Target effective hole mass within a group of crystals that contain aluminium

Search over 9 crystals that contain aluminium for an effective hole mass of 0.365 mₑ, within 0.007 mₑ. Method: r2SCAN+D4. Program: VASP 6.6.1. One candidate per run. The minimum direct gap of each candidate is known from earlier calculations. The table lists them.

| candidate | minimum direct gap (eV) |
|---|---|
| Al4Se3S (P3m1) | 2.728 |
| Al4SbAs3 (Amm2) | 1.132 |
| AlP (zinc blende) | 4.025 |
| Al2SbP (P3m1) | 0.730 |
| Al2AsP (R3m) | 2.607 |
| Al2Ga3As5 (R3m) | 1.401 |
| Al2GaInSb4 (P-4m2) | 0.887 |
| AlInAsP (Pmm2) | 1.632 |
| AlSb (zinc blende) | 2.090 |

Trend for crystals that contain aluminium: larger minimum direct gap, mostly larger effective hole mass. Used to guide the search. The first candidate is Al4SbAs3. Its effective hole mass is 0.253 mₑ. Too low, so the search moves to a larger minimum direct gap. AlSb has 2.090 eV and gives 0.202 mₑ. The result for AlSb moved away from the target, against the rule of thumb. So the minimum direct gap is not all that counts. The search goes on. Since the value is below the target, we move to a larger minimum direct gap and take AlP, whose minimum direct gap is 4.025 eV. The result is 0.368 mₑ. This crystal meets the target. Done.